The task is to locate the pressure at which In2Co (Fddd) reaches a lattice parameter a of 5.09 Å, with a tolerance of 0.01 Å. Calculations were done with PET-OMat-S in UPET. Only the following settings can be checked: 0, 2.5, 5, 7.5 and 10 GPa.

A first calculation at 0 GPa returns 5.24 Å.

The value so far is too high. Since pressure usually shortens the lattice parameters, the next run moves to 2.5 GPa, which gives 5.20 Å.

A straight line through the last two runs reaches the target at about 9.4 GPa. The nearest available setting is 10 GPa, which gives 5.10 Å.

That is within tolerance of the target, so the search stops here.